The task is to find a biaxial strain in the (100) plane for Cu3PSe4 (Pmn2_1). At that biaxial strain in the (100) plane, the in-plane stress should be −1.352 GPa, within 0.100 GPa. Calculations with PBEsol in VASP 6.6.1 answer this. The settings at which a calculation may be performed are restricted to -1, -0.5, +0.5 and +1 %.

The first run is at −0.5 %. It gives −0.638 GPa. So far the result was too high. It is known that more stretching needs more tensile stress. That pointed to −1 % as the next setting. The run gave −1.292 GPa. The target is −1.352 GPa, and this is within the tolerance. We stop here.